### Density of CsYCdSe3 (Cmcm) as a function of biaxial strain in the (010) plane

The goal is the biaxial strain in the (010) plane at which CsYCdSe3 (Cmcm) has a density of 4.88 g/cm³, to within 0.01 g/cm³. Runs use PBE in VASP. Runs are restricted to -2, -1, 0, +1 and +2 %, and no other settings can be requested.

The first run, at +2 %, gives 4.68 g/cm³. The current result is too low, and stretching a crystal usually lowers its density. The search therefore moves to 0 % and obtains 4.81 g/cm³.

The last two runs, joined by a straight line, point to about −1.1 %. The closest setting we can use is −1 %, giving 4.88 g/cm³. This is within the tolerance, so the search ends.